## Tuning the band gap of AlN (zinc blende) by strain along [111] under uniaxial stress

The aim is to find the strain along [111] under uniaxial stress at which AlN (zinc blende) has a band gap of 3.129 eV, within 0.005 eV. Method: PBEsol in Elk. Runs are possible only at the following settings: 0, +0.8, +1.6 and +2.4 %.

At 0 % the result is 3.189 eV. Starting at the extreme setting left a value that is too high. Every remaining setting lies on one side. The next run uses +0.8 % and gives 3.159 eV. The last two results, joined by a straight line, hit the target at about +1.60 %. A run at +1.6 %, the nearest setting, gives 3.126 eV. The result lies within the tolerance, so no further run is needed.